### Finding the pressure at which NiCu2Ag3Sn2 (R3m) reaches a target lattice parameter a

For NiCu2Ag3Sn2 (R3m), I determine with SevenNet-l3i5 calculations in SevenNet the pressure at which the lattice parameter a comes to 4.50 Å within 0.01 Å. For this question I was limited to 0, 4, 8 and 12 GPa.

The initial run at 0 GPa gives a value of 4.54 Å.
At this point my result was too high. It is known that pressure usually shortens the lattice parameters, so the next setting I chose was 8 GPa, and it yielded 4.45 Å.
The last two runs, joined by a straight line, put the target at roughly 3.6 GPa. At 4 GPa, the nearest available setting, I find 4.49 Å.
The result agrees with 4.50 Å within the tolerance, which concluded the search. In total I made three runs.